Searching among crystals that contain hafnium for a chosen formation energy

This section asks which of 12 crystals that contain hafnium reaches a formation energy of −0.536 eV/atom, to within 0.080 eV/atom. Candidates are calculated one by one with PBEsol in the unnamed plane-wave code.

For each candidate, the mean nearest-neighbour distance is available from earlier calculations. The table that follows gives these values.

```
candidate            mean nearest-neighbour distance (Å)
HfTiN2 (C2)                                        2.150
HfNb3O8 (R-3m)                                     2.117
Hf3Sn (Fm-3m)                                      2.999
HfCdO3 (R-3)                                       2.077
HfMn3Fe3Si4Ge2 (P1)                                2.416
HfTi2Pb3O9 (P4/mmm)                                2.126
HfPd6Si3Ge3 (P-6m2)                                2.510
HfTi2AlN (Cmcm)                                    2.240
ZrHfAl4 (F-43m)                                    2.779
HfSnSe4 (Imma)                                     2.676
HfTiCN (R-3m)                                      2.186
Hf2AlN (R-3m)                                      2.403
```

The choice of candidates rests on earlier results for crystals that contain hafnium. In these, the formation energy is mostly higher where the mean nearest-neighbour distance is larger.

HfCdO3 is calculated first. The result is −2.530 eV/atom.

Since the result is too low, ZrHfAl4 is chosen next for its larger mean nearest-neighbour distance of 2.779 Å. It yields −0.497 eV/atom.

With this result, the target of −0.536 eV/atom is met within the tolerance. The crystal sought has thus been found.